We now ask which of 13 films with (11-20) faces has an electron affinity of 4.226 eV, within 0.100 eV, calculating the electron affinity for one candidate at a time with PBE+D3(BJ) in CP2K. The starting point for these calculations was a set of structures already relaxed with PBEsol.

Earlier calculations provide the band gap for each of the candidates, and we collect these values in the table that follows.

| candidate | crystal structure | film | band gap (eV) |
|---|---|---|---|
| Si2GeC(11-20) | R3m | 3.4 Å | 0.6 |
| Al4SbAsP2(11-20) | R3m | 8.0 Å | 0.9 |
| CuAgBr2(11-20) | R3m | 4.1 Å | 1.3 |
| Al3P2N(11-20) | P3m1 | 5.4 Å | 0.7 |
| La2SeO2(11-20) | P-3m1 | 8.1 Å | 2.2 |
| AlGaInAs3(11-20) | P3m1 | 6.2 Å | 0.4 |
| GaAlN2(11-20) | P3m1 | 7.9 Å | 2.2 |
| HgZnTe2(11-20) | R3m | 6.7 Å | 1.1 |
| GaCuO2(11-20) | P6_3/mmc | 4.5 Å | 0.6 |
| In2SbAs(11-20) | R3m | 6.7 Å | 0.3 |
| InCuSe2(11-20) | P3m1 | 4.1 Å | 1.0 |
| SiC(11-20) | wurtzite | 9.2 Å, H-capped | 2.9 |
| NaLiCl2(11-20) | R-3m | 7.5 Å | 4.8 |

Since earlier results for films with (11-20) faces mostly pair a larger band gap with a smaller electron affinity, we can use the band gap to steer the search among these candidates. Beginning with AlGaInAs3(11-20), we find an electron affinity of 4.616 eV. Since the result is too high, Al4SbAsP2(11-20) comes next. Its band gap of 0.9 eV is larger. The calculation gives 4.311 eV. Since this is within the tolerance of the target, this crystal is the one we were looking for.